Goal for Pb2SeS (R-3m): find the pressure at which its lattice parameter c reaches 20.61 Å, within 0.02 Å. We calculate this with PBEsol in VASP. The available settings are limited to 0, 1.5, 3 and 4.5 GPa, and the answer must be sought among these.

First run at 3 GPa: 20.45 Å. The value so far is too low. Since pressure usually shortens the lattice parameters, the next run uses 1.5 GPa, which gives 20.61 Å. This falls within the tolerance of the target, and the search ends after two runs.